Target: a mean nearest-neighbour distance of 2.1090 Å for Sc3Al3In2N8 (Cm), with a tolerance of 0.0008 Å. We vary the biaxial strain in the (010) plane and calculate each case with PBE in VASP 6.6.1. The settings we can actually compute are 0, +0.75, +1.5 and +2.25 %, and no others.

The first calculation is at 0 %, and it gives 2.0928 Å. The value so far is too low. Since stretching a crystal usually moves its atoms apart, the next setting to try is +1.5 %, and it gives 2.1065 Å. We moved toward the target but not far enough. The next run, at +2.25 %, gives 2.1091 Å. That is within the tolerance, so the search stops here.